Calculations with PBE+D3(BJ) in Quantum ESPRESSO serve to locate the biaxial strain in the (0001) plane at which AlBPN (P-6m2) reaches a mean nearest-neighbour distance of 1.797 Å, within 0.002 Å. Only the settings -2.4, -1.6, -0.8 and 0 % were available for the runs.

The search begins at -0.8 %, with a result of 1.811 Å. With the value too high, the choice of the next setting follows from the fact that stretching a crystal usually moves its atoms apart. It is -2.4 %, with a result of 1.782 Å. Linear estimation from the last two runs gives about -1.57 %. At -1.6 %, the closest setting available, the result is 1.796 Å. Here the target of 1.797 Å is met within the tolerance, after three runs in total.